The task is to pick, from 11 point defects in crystals that contain scandium, the one whose maximum gap near the Fermi level is 1.07 eV within 0.09 eV. We work through the candidates one by one, using r2SCAN+D3(BJ) in the unnamed code.

From earlier calculations, we already know the distance to the site's neighbours of each candidate. They are listed here.

\begin{tabular}{lrrr}
\hline
candidate & crystal structure & defect & mean distance to neighbours (Å) \\
\hline
ScAlIn2O6 & P-6m2 & N-doped, cell of 30 atoms & 1.971 \\
Sc2GaIn2N5 & Cm & C-doped, cell of 30 atoms & 2.276 \\
YScInN3 & I4mm & Si-doped, cell of 30 atoms & 2.588 \\
Sc2S3 & Fddd & Sb-doped, cell of 40 atoms & 2.897 \\
Ba2ScTaO6 & P4/mmm & Cl-doped, cell of 40 atoms & 2.425 \\
Sc7InN8 & C2/m & Y-doped, cell of 48 atoms & 2.321 \\
ScAlGa2In2N6 & Cm & C-doped, cell of 36 atoms & 2.142 \\
ScZn3AlO6 & R3m & Ga-doped, cell of 44 atoms & 1.883 \\
ScTaO4 & P2/c & 25\% Hf & 2.083 \\
ScAlGa4N6 & Cm & P-doped, cell of 36 atoms & 2.288 \\
Y2Sc2InN5 & C2/m & O-doped, cell of 30 atoms & 2.401 \\
\hline
\end{tabular}

For point defects in crystals that contain scandium, earlier results suggest that a larger distance to the site's neighbours usually goes with a smaller maximum gap near the Fermi level. This helps us decide which candidate to try.

The first candidate is P-doped ScAlGa4N6, and its maximum gap near the Fermi level comes out as 2.30 eV. The result is above the target. Following the rule of thumb, we move to a larger distance to the site's neighbours and choose Si-doped YScInN3 (2.588 Å), which gives 0.28 eV. A linear estimate from the last two results suggests a distance to the site's neighbours of about 2.471 Å. Among the crystals still left, Cl-doped Ba2ScTaO6 is nearest, at 2.425 Å. Its result is 1.74 eV. The search is now finished, and it has not found the crystal we were after. From the rule behind the search and the values computed so far, the distance to the site's neighbours should fall between 2.425 Å and 2.588 Å. Checking the remaining candidates shows that none of them is in this range. The nearest result came from Cl-doped Ba2ScTaO6, at 1.74 eV.